At which thickness of a film with (11-20) faces does the band gap of GaAlAs2 (R3m) reach 2.376 eV, within 0.040 eV? HSE06@PBE calculations in GPAW are used to find out. Lattice parameters and atomic positions were fixed at the values from a PBEsol relaxation. Runs are available only at 4, 8, 12.1 and 16.1 Å.

A first calculation at 16.1 Å yields 1.539 eV. A run at one limit of the range gave a value that is too low. The search can only move inward from there. Next comes 12.1 Å, with a result of 1.550 eV. The change was in the right direction but too small. Going further, to 8 Å, gives 1.663 eV. The step helped but did not suffice. At 4 Å, further along, the result is 2.383 eV. This meets the target of 2.376 eV within the allowed deviation. No further runs are needed.

The following table gives every run in the sequence in which it was carried out.

<table>
<tr><th>thickness (Å)</th><th>band gap (eV)</th></tr>
<tr><td>16.1</td><td>1.539</td></tr>
<tr><td>12.1</td><td>1.550</td></tr>
<tr><td>8</td><td>1.663</td></tr>
<tr><td>4</td><td>2.383</td></tr>
</table>